### Choosing from crystals that contain vanadium on the basis of formation energy

Among 13 crystals that contain vanadium, one is sought whose formation energy lies within 0.100 eV/atom of −2.664 eV/atom. The formation energy is obtained candidate by candidate from r2SCAN calculations in the unnamed code.

For each candidate, the volume per atom has already been calculated. The values are as follows.

```json
[
  {"candidate": "NbVCN (R3m)", "volume per atom (Å³)": 9.991},
  {"candidate": "Ta4VC5 (R-3m)", "volume per atom (Å³)": 10.705},
  {"candidate": "MgVO2 (C2/m)", "volume per atom (Å³)": 9.566},
  {"candidate": "V3Al2WC2 (P3m1)", "volume per atom (Å³)": 12.195},
  {"candidate": "HfV3Co4 (Im-3m)", "volume per atom (Å³)": 13.029},
  {"candidate": "VFeRu2 (Heusler)", "volume per atom (Å³)": 13.255},
  {"candidate": "Nb2VSn (Ama2)", "volume per atom (Å³)": 17.549},
  {"candidate": "V3Ga3N8 (P-6)", "volume per atom (Å³)": 12.894},
  {"candidate": "Ta3VO10 (Amm2)", "volume per atom (Å³)": 16.245},
  {"candidate": "Ta2V2CN (P3m1)", "volume per atom (Å³)": 12.181},
  {"candidate": "VAu3 (P4/mmm)", "volume per atom (Å³)": 16.848},
  {"candidate": "Ta6VC7 (Immm)", "volume per atom (Å³)": 10.850},
  {"candidate": "NbVC2 (R-3m)", "volume per atom (Å³)": 10.113}
]
```

For crystals that contain vanadium, earlier calculations indicate that the formation energy is mostly higher where the volume per atom is larger. The selection of candidates follows this trend.

The first calculation, for VAu3, yields −0.137 eV/atom. The result exceeds the target. The next candidate is therefore MgVO2, whose volume per atom is smaller at 9.566 Å³, and it yields −2.595 eV/atom. This crystal meets the target within the tolerance and is the one sought, found after two runs.